The band gap across crystals with the zinc-blende structure: a search for a set value

Among 12 crystals with the zinc-blende structure, one with a band gap of 0.70 eV to within 0.07 eV is sought. Candidates are calculated one after another, using SCAN in GPAW. Structural relaxation preceded the calculations and was carried out with r2SCAN. The following table lists the mean atomic mass, already known, for each candidate.

```
candidate  mean atomic mass (u)
HgSe                     139.78
AlAs                      50.95
ZnTe                      96.49
GaSb                      95.74
GeSn                      95.67
SiGe                      50.36
InSb                     118.29
SiC                       20.05
BeS                       20.54
SiSn                      73.40
TiSb                      84.81
CdTe                     120.00
```

Earlier results for crystals with the zinc-blende structure show that those with a higher mean atomic mass mostly have a smaller band gap. This guides the choice of candidates.

Starting with HgSe, the calculated band gap is 0.00 eV. The result is too low. The next candidate therefore has a lower mean atomic mass: InSb, at 118.29 u, which gives 0.00 eV. With the value too low, the next choice is GeSn, whose mean atomic mass of 95.67 u is lower. The calculation gives 0.00 eV. Since the value falls short of the target, the search moves to a lower mean atomic mass and takes SiSn (73.40 u). Its result is 0.72 eV. The result agrees with the target of 0.70 eV within the tolerance, and this crystal is therefore the one that was sought.